Among 10 boron interstitials, we look for one with a defect formation energy of 2.372 eV within 0.100 eV, calculating the defect formation energy with PBEsol in VASP for one candidate at a time.

The following table shows the maximum shift of a host atom of each candidate, taken from earlier calculations.

```
candidate  crystal structure                            defect  max. shift of a host atom (Å)
MoB4                    Immm  B interstitial, cell of 26 atoms                            0.8
Pt2Sn3              P6_3/mmc  B interstitial, cell of 31 atoms                            0.6
PtSi                    Pnma  B interstitial, cell of 33 atoms                            0.3
LaHg2                 P6/mmm  B interstitial, cell of 37 atoms                            0.1
B5As2P3                  R3m  B interstitial, cell of 41 atoms                            0.8
WSi2                  I4/mmm  B interstitial, cell of 28 atoms                            0.2
Al5CuMo2              P4/mmm  B interstitial, cell of 33 atoms                            0.1
Al7Cu                   Pmmm  B interstitial, cell of 33 atoms                            0.2
Ti2Ni           antifluorite  B interstitial, cell of 25 atoms                            0.2
HfTiN2                 P-6m2  B interstitial, cell of 37 atoms                            0.6
```

Among boron interstitials, a larger maximum shift of a host atom mostly goes with a higher defect formation energy, according to earlier results. The search uses this to pick the next candidate.

The first candidate is the B interstitial in MoB4, and its defect formation energy comes out as 2.830 eV.

To bring the result down, we take a crystal with a smaller maximum shift of a host atom, namely the B interstitial in Pt2Sn3 at 0.6 Å. Its result is 2.333 eV.

With this value within the tolerance, the search has found its crystal after two runs.